### LiAlO2 (R-3m): locating the biaxial strain in the (11-20) plane that yields a chosen mean nearest-neighbour distance

Using rigid-ion Morse in LAMMPS 22 Jul 2025, runs on LiAlO2 (R-3m) are made at several values of biaxial strain in the (11-20) plane until the mean nearest-neighbour distance comes to 1.9377 Å, within 0.0006 Å. No settings other than -0.5, 0, +0.5 and +1 % could be computed in this series.

At 0 %, the result was 1.9477 Å.

The present result is too high, and because stretching a crystal usually moves its atoms apart, the appropriate side of the range is clear. The next run, at -0.5 %, returned 1.9377 Å.

This result falls within the accepted tolerance around the target of 1.9377 Å. No further setting was tested.